Among 12 crystals of space group Pnma, a crystal is sought whose mean nearest-neighbour distance is 2.5231 Å ± 0.0400 Å. Candidates are calculated one by one with PBE in VASP.

For every candidate the mean atomic mass is available in advance:

| candidate | mean atomic mass (u) |
|---|---|
| PdGe | 89.5 |
| BiF3 | 66.5 |
| FeS | 44.0 |
| ZrAu4 | 175.8 |
| CaH2 | 14.0 |
| Sc2PbSe4 | 87.6 |
| Sb2Se3 | 96.1 |
| CaSeO3 | 33.4 |
| LiVAsO5 | 26.6 |
| V2O3 | 30.0 |
| Ba2ZnS3 | 72.7 |
| HgSbS2Cl | 84.4 |

The choice is guided by earlier results for crystals of space group Pnma, in which a higher mean atomic mass was mostly accompanied by a larger mean nearest-neighbour distance.

The first candidate is CaSeO3, with a mean nearest-neighbour distance of 1.8658 Å.

The result falls short of the target. The next candidate has a higher mean atomic mass: PdGe (89.5 u), giving 2.5222 Å.

With this result the crystal matches the target of 2.5231 Å within the tolerance, and the search stops.